We search for the strain along [010] under uniaxial stress that brings the transverse strain of Al4BiSbP2 (Pmm2) to 0.290 %. The tolerance is 0.060 %. All runs use PBEsol in VASP 6.6.1. We can run at -2.4, -1.2, +1.2 and +2.4 %. No other settings are possible.

The search begins with a run at +2.4 %, which gives −0.636 %. So far the result is too low. Since a crystal that is stretched in one direction usually shrinks across it, the next run uses −1.2 %. The result is 0.310 %. This falls within the tolerance of the target value, 0.290 %. The search ends after two runs. Interpolated, the point where the value equals 0.290 % lies near −1.12 %.